### Screening crystals that contain oxygen by band gap

The search covers 14 crystals that contain oxygen. Target: a band gap of 1.72 eV, within 0.10 eV. Each candidate is calculated in turn, with PBE in VASP. The table lists the formation energy for each candidate. The values come from earlier calculations.

```
candidate	formation energy (eV/atom)
RbYHf2O6 (P4/mmm)	-3.1723
YNbMn2O6 (Cc)	-2.3533
KPd2O3 (R-3m)	-0.8276
Hf3SnO8 (Pmm2)	-3.0049
In2CdSiO6 (P4/mmm)	-0.9476
Tl3SbO3 (R3m)	-0.8370
MgMnO3 (I4/mcm)	-1.9490
Mg3HgO4 (Cmmm)	-1.9600
GaBi3O6 (R3)	-1.2812
HfSnO4 (P-4m2)	-2.5007
NbGaO4 (I-4m2)	-2.1908
MnZn5O6 (P3m1)	-1.4135
TaAlO4 (I-4m2)	-2.8829
Ta3Nb3S4O4 (Pm)	-1.4126
```

Earlier results cover crystals that contain oxygen. In these, the band gap is mostly smaller where the formation energy is higher. The search uses this as a guide.

In2CdSiO6 is calculated first. It gives 0.00 eV. This undershoots. The search turns to NbGaO4, whose formation energy is lower at -2.1908 eV/atom. The result is 1.71 eV. The result matches 1.72 eV. This crystal is the answer.